Goal of this workflow: a mean nearest-neighbour distance of 2.3852 Å (within 0.0005 Å) for SiGe (Pm), reached by adjusting the strain along [010] under uniaxial stress. Each run is a Tersoff calculation in LAMMPS 22 Jul 2025. Calculations are possible at -1.6, -0.8, 0, +0.8 and +1.6 %, and at no other settings.

At 0 %, the first calculation comes out at 2.3831 Å. So far the value is too low, and stretching a crystal usually moves its atoms apart. That points to +0.8 % as the next setting, and it gives 2.3851 Å. That is close enough to 2.3852 Å, and the search ends after two runs.